At which biaxial strain in the (0001) plane does the maximum zone-centre phonon frequency without LO shift of Ca2AsCl (P3m1) reach 254.02 cm⁻¹, within 0.60 cm⁻¹? PBEsol calculations in VASP answer this. The set of possible settings consists of -1.5, 0, +1.5 and +3 % and nothing in between.

We begin with 0 %. The result is 250.38 cm⁻¹.

That is too low, and one run does not show which way to go, so we try +3 %. It gives 242.80 cm⁻¹.

Through the last two results, a straight line hits the target near -1.4 %. At -1.5 %, the nearest setting we can use, we get 254.22 cm⁻¹.

This matches the target 254.02 cm⁻¹ within the tolerance, so no further run is needed. The search uses three runs.